Aim of this series: the pressure giving VPtTe4 (P2/m) a mean nearest-neighbour distance of 2.6447 Å within 0.0020 Å, found from runs with PBEsol in GPAW 26.7.0. Only the settings 0, 2, 4, 6 and 8 GPa were available for runs.

The series began at 0 GPa, with a result of 2.6817 Å. Result too high. Because pressure usually brings the atoms closer together, the search moved to 2 GPa, which returned 2.6683 Å. Fitting a straight line to the last two runs gave about 5.5 GPa. The closest setting on hand, 6 GPa, was run next and gave 2.6443 Å. The search ended here, since the result was inside the tolerance. Total: three runs.